We want the pressure at which Si3N4 (I-43d) has a maximum zone-centre phonon frequency without LO shift of 948 cm⁻¹, give or take 2 cm⁻¹, and find it with PBEsol in Quantum ESPRESSO. Any answer must be taken from the settings that can actually be run, which are 0, 3, 6 and 12 GPa.

The first run, at 0 GPa, gives 922 cm⁻¹. The first setting tried sits at the edge of the range, and the result was too low. Only settings on one side are left to try. 3 GPa comes next and yields 935 cm⁻¹. A linear estimate from the last two runs gives about 6.0 GPa. The nearest setting we can use is 6 GPa, and it yields 948 cm⁻¹. This meets the target of 948 cm⁻¹ within the tolerance, so no further runs are needed.